## Screening of crystals that contain cobalt for a target mean nearest-neighbour distance

To identify which of 12 crystals that contain cobalt reaches a mean nearest-neighbour distance of 2.52 Å within 0.02 Å, the mean nearest-neighbour distance is calculated candidate by candidate with r2SCAN as implemented in VASP. Each candidate's mean atomic mass, already known, is given in the table below.

```
candidate     structure  mean atomic mass (u)
Al3CoNiPt          Amm2                  65.6
CoF2             rutile                  32.3
Ga2CoO4          spinel                  37.5
Co2PdRu2Si10        R3m                  47.2
FeCoPd2         Heusler                  81.9
CoIr2RuSi8         P2/m                  64.1
CoCuRhIr           P3m1                 104.4
Co2NiRhRu            Cm                  76.1
Fe2CoSi           F-43m                  49.7
Fe4Co3Pd           Cmmm                  63.3
CoPb2TeO6         Fm-3m                  69.7
CoNi6Pt            Pmm2                  75.8
```

Earlier results indicate that, within crystals that contain cobalt, the mean nearest-neighbour distance mostly rises with the mean atomic mass: those with a higher mean atomic mass have a larger mean nearest-neighbour distance. The search was directed on this basis.

For CoCuRhIr, the first crystal calculated, the mean nearest-neighbour distance comes out as 2.58 Å.

To lower the result, a crystal with a lower mean atomic mass is selected: FeCoPd2 (81.9 u). Its calculation yields 2.60 Å.

The result for FeCoPd2 moved away from the target, contrary to the rule of thumb, so the mean atomic mass alone does not decide the outcome. The search is nevertheless continued. To lower the result, a crystal with a lower mean atomic mass is selected: CoNi6Pt (75.8 u). Its calculation yields 2.46 Å.

Linear estimation based on the previous two results points to a mean atomic mass of about 78.4 u. Accordingly, Co2NiRhRu, with 76.1 u, is calculated next, giving 2.53 Å.

This crystal is therefore the one that was sought, and the search was concluded after four runs.